Finding a target band gap among crystals of space group I-42m that contain selenium

Question for this entry: which of the 11 crystals of space group I-42m that contain selenium reaches a band gap of 0.786 eV (within 0.040 eV)? Each candidate gets its own r2SCAN calculation in the unnamed code.

From earlier calculations I already have the formation energy of each candidate:

\begin{tabular}{lr}
\hline
candidate & formation energy (eV/atom) \\
\hline
InCd2AgSe4 & -0.649 \\
Zr3HfSe8 & -1.278 \\
In4GeSb2Se & -0.273 \\
CdAg2SnSe4 & -0.415 \\
CdAg2GeSe4 & -0.369 \\
Ag2HgGeSe4 & -0.248 \\
Cu2AgSbSe4 & -0.208 \\
ZrHf2SnSe8 & -1.046 \\
ZnCu2PbSe4 & -0.412 \\
HfZnCu2Se4 & -0.746 \\
CdCu2SnSe4 & -0.452 \\
\hline
\end{tabular}

Earlier results for crystals of space group I-42m that contain selenium show that those with a higher formation energy mostly have a smaller band gap. I use this to choose the next candidate.

Candidate 1 is CdAg2SnSe4. Result: 0.167 eV. That is too low, so next is a crystal with a lower formation energy: ZrHf2SnSe8, at -1.046 eV/atom. It gives 0.759 eV. Good enough: this crystal meets the target, and it took two runs.